Matching a set formation energy within crystals of space group R-3m

Which of these 10 crystals of space group R-3m has a formation energy of -0.5096 eV/atom, within 0.0200 eV/atom? We find out by calculating one candidate after another with PBEsol in SIESTA 5.4.2.

From earlier calculations, the mean nearest-neighbour distance of each candidate is already known:

| candidate | mean nearest-neighbour distance (Å) |
|---|---|
| W4Mo | 2.732 |
| Li4BrN | 2.120 |
| Ti2GaC | 2.276 |
| NaHF2 | 1.439 |
| Hf4WC5 | 2.262 |
| CaGe2 | 2.705 |
| Sc2In3N5 | 2.283 |
| Sn5Se3S2 | 2.940 |
| Li4ZnP2 | 2.406 |
| Mg2TeSe | 2.829 |

Earlier results on crystals of space group R-3m link the two properties. Where the mean nearest-neighbour distance is larger, the formation energy is mostly higher as well, and this guides which candidate to try.

1. Ti2GaC first. Its formation energy is -0.8306 eV/atom.
2. Since that is too low, we pick a crystal with a larger mean nearest-neighbour distance, namely Li4ZnP2 at 2.406 Å. It gives -0.4920 eV/atom.

That settles it. This crystal is the one looked for.